Search over biaxial strain in the (0001) plane for the minimum direct gap of Al2O3 (R-3c)

The aim was a minimum direct gap of 7.62 eV for Al2O3 (R-3c), with a tolerance of 0.02 eV, reached by varying the biaxial strain in the (0001) plane. All runs were done in VASP at the r2SCAN level. Runs were available for -2.25, -1.5, -0.75 and 0 %, and only for these.

The first run, at 0 %, gave 7.18 eV.

The first run used a setting at one end of the range and gave a value that was too low. The search therefore moved to the only side left and tried -1.5 %, which gave 7.50 eV.

A linear estimate from the last two runs put the target at about -2.06 %. The run was made at -2.25 %, the closest setting available, and gave 7.63 eV.

The result lay within the tolerance of the target, so no further runs were made.